The search covers 11 crystals of the Cu3Au type and seeks a maximum zone-centre phonon frequency without LO shift of 207 cm⁻¹, within 4 cm⁻¹. Each step is one PBE calculation in GPAW 26.7.0.

Known beforehand is the mean atomic mass of every candidate:

| candidate | mean atomic mass (u) |
|---|---|
| CrIr3 | 157.16 |
| VPd3 | 92.55 |
| FeAg3 | 94.86 |
| InNi3 | 72.72 |
| FeCo3 | 58.16 |
| MgAg3 | 86.98 |
| FeCu3 | 61.62 |
| LaPb3 | 190.13 |
| Ti3Sn | 65.58 |
| Mg3Zr | 41.03 |
| Ag3Pt | 129.67 |

Earlier results for crystals of the Cu3Au type show that those with a higher mean atomic mass mostly have a lower maximum zone-centre phonon frequency without LO shift. This guides the choice. First candidate: CrIr3, with 179 cm⁻¹. The result is below the target. A lower mean atomic mass is needed, so Ag3Pt (129.67 u) comes next and gives 170 cm⁻¹. Ag3Pt moved the result away from the target, against the rule of thumb. So mean atomic mass is not all that counts. The search continues. Since the value is too low, the next candidate has a lower mean atomic mass: VPd3, with 92.55 u. Result: 208 cm⁻¹. This is the crystal sought, and the search stops here after three runs.